A target effective hole mass among crystals of three elements

We now seek, among 12 crystals of three elements, a crystal with an effective hole mass of 2.6 mₑ, allowing 0.1 mₑ. The effective hole mass is obtained with PBEsol in VASP for one candidate after another. The table below lists the band gap of each candidate, as known from earlier calculations.

\begin{tabular}{lr}
\hline
candidate & band gap (eV) \\
\hline
ScInN2 (I-42d) & 1.85 \\
SrBrCl (Cmmm) & 4.76 \\
Si3PbC4 (Cm) & 1.46 \\
ZnCd3Se4 (P2\_1) & 0.65 \\
Lu3AlO6 (R-3) & 4.23 \\
ZrSn3O6 (P4/mmm) & 1.72 \\
SiGe3O8 (Immm) & 2.26 \\
BaTiO3 (C222\_1) & 1.98 \\
MgSc2O4 (I4/mmm) & 2.46 \\
CaCd2P2 (P-3m1) & 0.89 \\
LiTaO2 (P6\_3/mmc) & 1.90 \\
ScNbO4 (I4\_1/a) & 3.34 \\
\hline
\end{tabular}

The choice is guided by what earlier results show for crystals of three elements: a larger band gap usually comes with a larger effective hole mass.

1. Starting with ZrSn3O6, we find an effective hole mass of 0.4 mₑ.
2. Too low. Following the rule of thumb, we choose SrBrCl, whose band gap of 4.76 eV is larger, and find 2.5 mₑ.

Since the result is within the tolerance, the search has found its crystal.